For AlInP2 (P-4m2), the share of P replaced by Ge is varied until the maximum gap near the Fermi level is 0.276 eV within 0.060 eV. Each run is a PBE calculation in GPAW 26.7.0. Possible settings: 0, 6.25, 12.5 and 25 % only.

First run at 0 % gives 1.579 eV. The first run used an extreme setting and gave a value that is too high, so only settings on one side remain. Next is 6.25 %, which gives 1.168 eV. A linear estimate from the last two runs points to about 19.8 %. The closest available setting, 25 %, gives 0.309 eV. Target reached within the tolerance after three runs, so no further runs are needed.